Calculations with PBEsol in VASP were made to find at which share of Zn replaced by Cu the formation energy of Zn4SiSn3P8 (C2) would come to -0.07 eV/atom, with a tolerance of 0.01 eV/atom. No settings other than 0, 25, 50, 75 and 100 % could be used for the runs.

The search began at 100 %, where the value came out at -0.04 eV/atom. The first run used the extreme setting at one end of the available range, and its value was already too high. Only settings on one side of it could therefore bring the value down, and the next run used 75 %, which gave -0.07 eV/atom. With this value inside the tolerance, the search was complete after two runs.